Control of density in Fe3Co3Ni5Pt (Pm) by strain along [001] under uniaxial stress

At which strain along [001] under uniaxial stress does the density of Fe3Co3Ni5Pt (Pm) come to 10.054 g/cm³, within 0.008 g/cm³? This question is addressed by PET-OMat-S calculations performed with UPET. No settings other than -2.4, -1.2, 0, +1.2 and +2.4 % were included in the calculations.

The first calculation, at -2.4 %, gives 10.102 g/cm³. The present value is too high. Because stretching a crystal usually lowers its density, the appropriate next setting is 0 %, and this yields 10.030 g/cm³. A linear estimate from the two latest runs gives approximately -0.8 %. Running at the nearest available setting, -1.2 %, yields 10.068 g/cm³. Neither of the neighbouring settings -1.2 % and 0 % reproduces 10.054 g/cm³ within the tolerance, although their results lie on either side of it. The closest value, 10.068 g/cm³, is that of -1.2 %. A linear estimate between the two places the target at about -0.8 %.

For reference, the complete set of runs is given below in order of execution.

```
strain (%)  density (g/cm³)
-2.4                 10.102
0                    10.030
-1.2                 10.068
```